Calculations with r2SCAN+D3(BJ) in VASP were used to find, among 14 crystals of space group P-3m1, one whose mean nearest-neighbour distance is 2.924 Å, within 0.030 Å. One candidate was calculated at a time.

The candidates are listed below together with their mean atomic mass, known from before.

```
candidate    mean atomic mass (u)
Ge3Se4S2                    66.43
SnTeSe                     108.43
ZrTiS4                      44.56
AlB2As3                     45.56
Re2SeS3                     91.26
BTe                         69.20
ZrSn3Se8                    89.93
Zr3SnS8                     54.07
NbSnS4                      56.64
Mg2In2Te2S3                 69.96
ZrSnTe4                    120.06
HfSnSe4                    102.18
ZrHf2TiSe8                  93.99
HfPtS4                      83.64
```

In the search, use was made of earlier results for crystals of space group P-3m1, which show that a larger mean nearest-neighbour distance is mostly found together with a higher mean atomic mass.

1. For ZrTiS4, the first candidate, the mean nearest-neighbour distance came out as 2.494 Å.
2. Too low, so the search moved to a higher mean atomic mass, choosing HfPtS4 at 83.64 u. It gave 2.459 Å.
3. For HfPtS4, the result went the wrong way, which shows that the mean atomic mass does not decide everything. The search was continued from there. To bring the result up, SnTeSe was taken next, as its mean atomic mass of 108.43 u is higher. It gave 2.866 Å.
4. From a straight line through the last two results, a mean atomic mass of about 111.96 u would be needed. ZrSnTe4, with 120.06 u, is the closest of those left and gave 2.924 Å.

The target of 2.924 Å is met within the tolerance, so this crystal is the one that was sought.